**Setting the strain along the line at right angles to a shortest lattice vector under uniaxial stress to match a wanted mean nearest-neighbour distance for PbO (single layer)**

Goal of this workflow: a mean nearest-neighbour distance of 2.2850 Å (within 0.0010 Å) for PbO (single layer), reached by adjusting the strain along the line at right angles to a shortest lattice vector under uniaxial stress. Each run is a PBEsol calculation in Quantum ESPRESSO. The settings available for a run are 0, +1.5, +3 and +6 %, and nothing in between.

Running at +1.5 % first, we obtain 2.3065 Å. This is too high. To find out which way the value moves, we make a second run at +6 % and get 2.2854 Å. This is within the tolerance of the target, so the search stops here.